# Data for AlRu (CsCl type): volume per atom against biaxial strain in the (110) plane

For AlRu (CsCl type), the biaxial strain in the (110) plane is to be found at which the volume per atom equals 13.311 Å³ to within 0.030 Å³. The question is answered by calculations with PET-MAD-S 1.6, using UPET. No settings other than -1.5, -0.75, 0, +0.75 and +1.5 % were considered in the calculations.

A first run is made at 0 %. It gives 13.242 Å³. The next run used +0.75 %, which gave 13.373 Å³. This setting was chosen on the side indicated by physics, since stretching a crystal usually gives it more volume and the preceding value was too low. The closest result, 13.373 Å³, was obtained with +0.75 %, but it lies outside the tolerance, as does the result for the other neighbouring setting. Of the two settings, 0 % and +0.75 %, neither reaches 13.311 Å³, which lies between their results. Linear interpolation gives about +0.40 %.